Search over biaxial strain in the (001) plane for the target density of AlB3As4 (P-43m)

Objective: find the biaxial strain in the (001) plane at which the density of AlB3As4 (P-43m) reaches 5.014 g/cm³, within 0.010 g/cm³. Method: GFN1-xTB calculations in tblite. Only the settings -4.5, -3, -1.5 and 0 % can be run.

Starting at 0 %, the calculation gives 4.921 g/cm³. Status: too low. Because stretching a crystal usually lowers its density, the search moves to -3 %, which yields 5.105 g/cm³. A straight line through the last two runs reaches the target at about -1.5 %. The nearest available setting is -1.5 %, which gives 5.011 g/cm³. The target of 5.014 g/cm³ is met at -1.5 %, with 5.011 g/cm³.